This part of the data set asks at which pressure the minimum direct gap of GaN (zinc blende) reaches 2.75 eV, within 0.01 eV. The answer comes from calculations with G0W0@LDA in ABINIT 10.8.3. Structural relaxation was done beforehand with PBE, and the values here were calculated on those structures. The data set contains runs for 0, 1.5, 3 and 4.5 GPa, and for no other settings.

The search starts at 3 GPa, where the result is 2.89 eV. This is too high. With one run it is not yet clear which way to go, so a second run is made at 1.5 GPa. It gives 2.82 eV. From a straight line through the last two points, the target lies at about 0.0 GPa. The run at 0 GPa, which is closest to that, gives 2.75 eV. Since this falls within the tolerance, the search is complete.

All runs from this section appear in the table that follows, listed in the order they were made.

| pressure (GPa) | minimum direct gap (eV) |
|---|---|
| 3 | 2.89 |
| 1.5 | 2.82 |
| 0 | 2.75 |